## Tuning the effective hole mass of LaHO2 (P2_1/m) by biaxial strain in the (001) plane

The question is at which biaxial strain in the (001) plane the effective hole mass of LaHO2 (P2_1/m) comes to 3.07 mₑ to within 0.01 mₑ. It is answered by calculations with r2SCAN in VASP. The protocol allows calculations at -4.5, -3, -1.5 and 0 % and at no intermediate or further settings.

First setting: 0 %. Result: 2.89 mₑ. Since the result at the extreme setting was already too low, the search continues on the one remaining side with -3 %, which gives 3.07 mₑ. This is within the tolerance, and the search ends.